# Searching among crystals with the Heusler structure that contain tin for a target elastic constant C11

Here the search runs over 12 crystals with the Heusler structure that contain tin, seeking an elastic constant C11 of 83.82 GPa within 6.00 GPa. We compute one candidate at a time, with SevenNet-l3i5 in SevenNet 0.13.0. We already have the mean nearest-neighbour distance for each candidate from previous calculations:

| candidate | mean nearest-neighbour distance (Å) |
|---|---|
| Ni2WSn | 2.641 |
| Ni2AuSn | 2.683 |
| MnNi2Sn | 2.619 |
| AgPd2Sn | 2.819 |
| MnAg2Sn | 2.901 |
| Cu2PdSn | 2.697 |
| Ni2PdSn | 2.640 |
| Ni2AgSn | 2.684 |
| Ni2CuSn | 2.585 |
| FeRu2Sn | 2.676 |
| Cu2AuSn | 2.760 |
| CoRu2Sn | 2.671 |

Among crystals with the Heusler structure that contain tin, a larger mean nearest-neighbour distance has mostly gone together with a lower elastic constant C11 in earlier results, and we use this to choose. For the first candidate, MnNi2Sn, the calculation gives 129.59 GPa. To bring the value down, we pick Ni2AgSn, whose mean nearest-neighbour distance of 2.684 Å is larger. This yields 125.62 GPa. That is too high, so next we take a crystal with a larger mean nearest-neighbour distance: Cu2PdSn, whose mean nearest-neighbour distance is 2.697 Å. It gives 96.06 GPa. Too high. The next candidate, Cu2AuSn, has a larger mean nearest-neighbour distance (2.760 Å) and gives 92.79 GPa. The result lies above the target. We therefore move to AgPd2Sn, with a larger mean nearest-neighbour distance of 2.819 Å, and obtain 113.99 GPa. The result for AgPd2Sn moved away from the target, against the rule of thumb, so the mean nearest-neighbour distance is evidently not all that counts. We continue the search. To bring the value down, we pick MnAg2Sn, whose mean nearest-neighbour distance of 2.901 Å is larger. This yields 85.51 GPa. This is the crystal we were looking for, and the search ends here.